For MgZnSe2 (Cm), we search for the biaxial strain in the (100) plane that brings the strain normal to the plane to 0.702 %, accepting any result within 0.100 %. All runs use PET-MAD-S 1.6 in UPET 0.3.1. Runs are available at -1.6, -0.8, +0.8 and +1.6 % and at no other settings.

We begin at -1.6 % and obtain 1.459 %.

The value obtained so far is too high. Since a crystal that is stretched in a plane usually gets thinner across it, the next run uses +0.8 %, which gives -0.709 %.

At -0.8 %, the available setting closest to the linear estimate of -0.76 % from the last two runs, the result is 0.711 %.

With this result inside the tolerance, we stop after three runs.